This search looked for the biaxial strain in the (001) plane that brought the effective hole mass of Li2CdSiSe4 (I-4) to 0.82 mₑ, with a tolerance of 0.01 mₑ, using LDA in SIESTA. The crystal structures had been relaxed with PBEsol before these calculations. Calculations could be carried out only at -1.2, 0, +1.2 and +2.4 %.

Starting at 0 %, the calculated value was 0.88 mₑ.
As the value exceeded the target and one run could not show the direction, a second run was made at -1.2 %. It returned 1.03 mₑ.
Since the last change went in the wrong direction, the next run was placed at +1.2 % instead. It gave 0.82 mₑ.
The tolerance was met at this point, and the search ended.